We search 8 crystals that contain silicon for a density of 5.19 g/cm³, within 0.20 g/cm³. Each candidate needs its own calculation. These use PBEsol in VASP. For all candidates, the mean atomic mass is known in advance. It is listed below.

```
candidate,structure,mean atomic mass (u)
Si2CN4,Aea2,17.7
NaGaSi2O6,C2/c,24.5
HfSiC2,P6_3mc,57.6
Si2Ge3Sn,I-4m2,65.5
TiNbSi2C4,P3m1,30.6
BeSiCO,I2_12_12_1,16.3
MnNi2Si,P4_2/mmc,50.1
HgSiCS,P3m1,68.2
```

We know something about crystals that contain silicon from earlier results. Their mean atomic mass and density mostly rise together. So a candidate with a higher mean atomic mass likely has a higher density.

We start with MnNi2Si. The result is 7.43 g/cm³.

We are above the target. Next is NaGaSi2O6, with a lower mean atomic mass of 24.5 u. Its result is 3.85 g/cm³.

Draw a straight line through the last two points. It meets the target at a mean atomic mass of about 34.1 u. We take TiNbSi2C4, with 30.6 u, which gives 4.29 g/cm³.

Look at the range of mean atomic mass that the search points to. It runs from 30.6 u to 50.1 u. This range follows from the results so far and from the rule that guided the search. None of the remaining candidates lies in it. Of all crystals tried in the three runs, TiNbSi2C4 came nearest, at 4.29 g/cm³. So the search ends without finding the wanted crystal.